## Controlling the volume per atom of GaInTeSe (R3m) through the biaxial strain in the (0001) plane

We searched for the biaxial strain in the (0001) plane that brought the volume per atom of GaInTeSe (R3m) to 29.946 Å³, within 0.030 Å³, using PBE+D3(BJ) calculations performed with VASP. The grid of settings comprised 0, +0.5, +1 and +1.5 % only.

At +1 %, the initial calculation yielded 29.743 Å³. The value obtained so far was too low. Since stretching a crystal usually gives it more volume, the next run used +1.5 %, which gave 29.925 Å³. This lay close enough to the target of 29.946 Å³, and the search stopped after two runs.